Among 9 crystals of space group P-3m1, the search looks for one with a band gap of 3.364 eV, within 0.090 eV. Each candidate is calculated separately with G0W0@PBEsol in VASP. The crystal structures were relaxed beforehand with a different method, PBE+D3(BJ).

For all candidates, the mean atomic mass is known beforehand:

<table>
<tr><th>candidate</th><th>mean atomic mass (u)</th></tr>
<tr><td>TiSnS4</td><td>49</td></tr>
<tr><td>Hf2SnSe6</td><td>106</td></tr>
<tr><td>In2SeS</td><td>85</td></tr>
<tr><td>MgAl2SiO6</td><td>20</td></tr>
<tr><td>SnSeS</td><td>77</td></tr>
<tr><td>ZrHf2S6</td><td>71</td></tr>
<tr><td>CdH2O2</td><td>29</td></tr>
<tr><td>Ga2SeS</td><td>63</td></tr>
<tr><td>PtSnS4</td><td>74</td></tr>
</table>

Among crystals of space group P-3m1, a higher mean atomic mass mostly goes with a smaller band gap, according to earlier results. This guides the choice of candidates.

First calculated is MgAl2SiO6. Its band gap comes out as 4.046 eV. With the value too high, CdH2O2 follows, with a higher mean atomic mass of 29 u. It yields 3.328 eV. That is within the tolerance, which ends the search with this crystal.